## Finding a crystal with a given formation energy among crystals that contain niobium

We want to find, among 14 crystals that contain niobium, one with a formation energy of -2.399 eV/atom, give or take 0.100 eV/atom. Candidates are calculated one after another with AM05 in Quantum ESPRESSO 7.5. From previous calculations, the mean nearest-neighbour distance of each candidate is as follows.

```
candidate   structure  mean nearest-neighbour distance (Å)
NbRuN2          P-6m2                                 2.16
K2TaNbO6       P4/mmm                                 2.16
KNaTaNbO6        Pmmm                                 2.15
TaNb3N4         P-6m2                                 2.19
Nb3VN4          P-6m2                                 2.14
NbVMo2         P4/mmm                                 2.70
NbVC2            R-3m                                 2.12
TiNbRu2        P4/mmm                                 2.65
TiNbC2           R-3m                                 2.18
NbMn2Al       Heusler                                 2.56
LiNbO3            R3m                                 1.90
Nb3MoN4         P-6m2                                 2.17
CsNbO3           P4mm                                 2.11
TiNbSi2Ge2       F222                                 2.57
```

Previous results for crystals that contain niobium point to a trend: a larger mean nearest-neighbour distance mostly comes with a higher formation energy. The search follows this trend. The first candidate is NbMn2Al, and its formation energy comes out as -0.266 eV/atom. Too high, then, so we look for a smaller mean nearest-neighbour distance and pick CsNbO3 (2.11 Å). The result is -2.422 eV/atom. That makes this the crystal we were after, and the search is complete.